The task is to find, among 8 films that contain sodium, a crystal whose electron affinity is 1.14 eV, with a tolerance of 0.09 eV. Each candidate is calculated in turn using PBE0@PBE in GPAW. The geometries were not relaxed with the method used here but beforehand with r2SCAN.

For each candidate, the band gap is already known from previous calculations. These values are collected below.

```
candidate       crystal structure    film  band gap (eV)
NaNbO3(11-20)                 R3c   8.2 Å           5.49
NaIO4(001)                 I4_1/a  14.7 Å           5.01
Na2PtH6(111)                Fm-3m  12.5 Å           5.48
Na3BrCl2(110)              I4/mmm  11.4 Å           6.66
NaInSe2(11-20)               R-3m   7.9 Å           3.31
NaSnP(11-20)               P6_3mc   5.9 Å           2.13
NaNO2(010)                   Imm2  13.6 Å           4.64
NaCl(001)               rock salt   5.6 Å           7.16
```

The choice is guided by earlier results for films that contain sodium, in which those with a larger band gap mostly have a smaller electron affinity.

1. For the first candidate, NaInSe2(11-20), the electron affinity comes out at 3.06 eV.
2. Since the value exceeds the target, the next candidate should have a larger band gap. This is NaNbO3(11-20), at 5.49 eV, which yields 3.24 eV.
3. With NaNbO3(11-20) the value moved in the wrong direction, which shows that band gap does not decide everything. The search continues. Since the value exceeds the target, the next candidate should have a larger band gap. This is NaCl(001), at 7.16 eV, which yields 1.11 eV.

So NaCl(001) is the crystal sought, with a value of 1.11 eV against 1.14 eV, found after three runs in all.